# A target product of resistivity and mean free path among crystals that contain palladium

For a set of 13 crystals that contain palladium, the task is to find one with a product of resistivity and mean free path of 6.0 ×10⁻¹⁶ Ω m², within 0.2 ×10⁻¹⁶ Ω m². Candidates are calculated one by one with PBE in VASP.

For each candidate, the Fermi velocity was already available from earlier calculations:

| candidate | mean Fermi velocity (×10⁵ m/s) |
|---|---|
| CoNi2Pd (Cmmm) | 2.308 |
| SrPd (Cmcm) | 3.537 |
| PdPt (P-3m1) | 2.722 |
| ScPd3 (Cu3Au type) | 3.674 |
| FePd (NiAs type) | 3.535 |
| TiPd2 (I4/mmm) | 3.165 |
| Co2PdPt (P4/mmm) | 3.144 |
| Ag2PdSn (Heusler) | 8.966 |
| FePdPt (P3m1) | 4.531 |
| NiPd (P-3m1) | 1.962 |
| VPd3 (I4/mmm) | 2.851 |
| CoPd (P4/mmm) | 3.202 |
| CoNiPdPt (P4mm) | 3.195 |

Among crystals that contain palladium, a higher Fermi velocity has mostly come with a larger product of resistivity and mean free path in earlier results. The search used this to decide which candidate to try.

1. The first calculation, for Ag2PdSn, gives 10.6 ×10⁻¹⁶ Ω m².
2. This is too high, so a crystal with a lower Fermi velocity is next: FePdPt, whose Fermi velocity is 4.531 ×10⁵ m/s. It gives 7.7 ×10⁻¹⁶ Ω m².
3. Too high, so a crystal with a lower Fermi velocity is tried: ScPd3, at 3.674 ×10⁵ m/s, which gives 11.7 ×10⁻¹⁶ Ω m².
4. Against the rule of thumb, ScPd3 gives a result further from the target. The Fermi velocity alone therefore does not decide the outcome, and the search goes on. Since the value is too high, the next candidate is VPd3, with a lower Fermi velocity of 2.851 ×10⁵ m/s. Its result is 11.1 ×10⁻¹⁶ Ω m².
5. The result is above the target, so we choose a crystal with a lower Fermi velocity, namely NiPd (1.962 ×10⁵ m/s). It gives 6.1 ×10⁻¹⁶ Ω m².

The search stopped here, since this crystal gives the required value within the tolerance.